Finding the biaxial strain in the (0001) plane that gives Si5Ge3 (P3m1) a chosen density

For Si5Ge3 (P3m1), which biaxial strain in the (0001) plane gives a density of 3.541 g/cm³? Within 0.006 g/cm³ is close enough. Calculations with PBEsol in GPAW will tell. Bear in mind that the runs are limited to -1.5, -1, -0.5 and 0 %.

We start at 0 %. The result is 3.528 g/cm³.

So far the value is too low. Since stretching a crystal usually lowers its density, the search moves to -1 %. The result is 3.587 g/cm³.

The results at -1 % and 0 % bracket the target. We try -0.5 %, which lies between them, and get 3.558 g/cm³.

The target of 3.541 g/cm³ lies between the results for -0.5 % and 0 %. These are neighbouring settings. Neither result is within the tolerance. The closest is 0 %, at 3.528 g/cm³. A straight line between the two reaches the target at about -0.22 %.